## The density of InAs (wurtzite) as a function of biaxial strain in the (0001) plane

A series of GFN1-xTB calculations in tblite 0.8.0 was undertaken to establish the biaxial strain in the (0001) plane at which the density of InAs (wurtzite) lies within 0.005 g/cm³ of 5.574 g/cm³. Calculations can be carried out only at the following settings: -0.5, 0, +0.5 and +1 %.

The initial run was made at 0 % and produced 5.604 g/cm³. Because stretching a crystal usually lowers its density, a value that is too high indicates which side of the range to pursue. The run at +1 % was chosen on that basis and yields 5.538 g/cm³. A straight line through the last two runs reaches the target at about +0.45 %. The nearest available setting is +0.5 %, which gave 5.571 g/cm³. This value agrees with the target of 5.574 g/cm³ within the tolerance, and the search ends here.